At which biaxial strain in the (010) plane does the mean nearest-neighbour distance of InOF (Fddd) reach 2.190 Å, to within 0.001 Å? Calculations with PBE in SIESTA answer this. Runs are possible only at -0.75, 0, +0.75 and +1.5 %.

At 0 %, the first calculation gives 2.184 Å. The value so far is too low. Since stretching a crystal usually moves its atoms apart, the next setting is +0.75 %, on the side this points to. It gives 2.187 Å. On a linear estimate the target lies at about +1.50 %. The nearest setting that can be used is +1.5 %. It gives 2.190 Å. This lies close enough to the target of 2.190 Å, and the search stops after three runs.